**Solving for the strain along [001] under uniaxial stress at which TiO2 (C2/m) reaches a target volume per atom**

The strain along [001] under uniaxial stress is varied for TiO2 (C2/m). The aim is a volume per atom of 12.003 Å³, with a tolerance of 0.008 Å³. SIESTA 5.4.2 computes each run with AM05. Only the following settings can be computed: 0, +1.2, +2.4 and +3.6 %.

The first run is at 0 %. It gives 11.899 Å³.

The value so far is too low. We know that stretching a crystal usually gives it more volume. The next setting is therefore +2.4 %. It gives 12.003 Å³.

The target of 12.003 Å³ is met within the tolerance. The search stops here.